Among 11 crystals of space group Cm, a crystal is sought whose maximum zone-centre phonon frequency without LO shift equals 141.97 cm⁻¹ to within 10.00 cm⁻¹. Candidates are calculated one after the other with PBE+D3(BJ) in the unnamed code. The following table lists the bulk modulus of the candidates, taken from earlier calculations.

| candidate | bulk modulus (GPa) |
|---|---|
| Ga2SbBr | 16 |
| Bi2I5Br | 11 |
| WMoO4 | 105 |
| SiGeP2 | 40 |
| WMoTe4 | 48 |
| TaWS4 | 62 |
| In3TeSeS | 23 |
| In2SbBr | 16 |
| P4SeS5 | 29 |
| GaInTeSe | 24 |
| WMo3S8 | 62 |

Earlier results for crystals of space group Cm show that those with a higher bulk modulus mostly have a higher maximum zone-centre phonon frequency without LO shift. This guides the choice of candidates. The search begins with P4SeS5, which gives 442.72 cm⁻¹. The result lies above the target. Moving to a lower bulk modulus, the next candidate is Bi2I5Br, at 11 GPa, and it gives 142.79 cm⁻¹. Having reached the target after two runs, the search ends with this crystal.